Search over biaxial strain in the (001) plane for a set effective electron mass in Ba4Zn2Bi2AsP (Cm)

The target is an effective electron mass of 0.555 mₑ for Ba4Zn2Bi2AsP (Cm), with a tolerance of 0.020 mₑ. The setting varied is biaxial strain in the (001) plane. Each run is a PBE calculation in VASP 6.6.1. The choice of setting is limited to -1.5, 0, +1.5 and +3 %.

The first run, at -1.5 %, gives 0.417 mₑ. An extreme setting was tried first. The value it gave was too low. Only one direction is left open. With 0 %, the value is 0.457 mₑ. By a straight line through the last two results, the target lies at about +3.7 %. +3 % is the nearest setting that can be used. It gives 0.720 mₑ. A linear estimate from the last two runs puts the target near +1.1 %. The run is made at +1.5 %, the closest available setting. The result is 0.566 mₑ. This lies close enough to the target of 0.555 mₑ. The search stops after four runs.

Runs, in the order performed:

```
strain (%)  electron mass (mₑ)
-1.5                     0.417
0                        0.457
3                        0.720
1.5                      0.566
```